This search looks for the biaxial strain in the (001) plane that brings the volume per atom of GaBAs2 (P-4m2) to 18.6 Å³, to within 0.1 Å³, using r2SCAN in VASP. Runs are available at -2.4, -1.2, 0, +1.2 and +2.4 % and at no other settings.

Starting at 0 %, the calculation returns 18.0 Å³. So far the result is too low. Physics offers a guide here: stretching a crystal usually gives it more volume. Following that hint, the next run uses +2.4 % and yields 18.6 Å³. That is within the tolerance, so the search ends there, after two runs.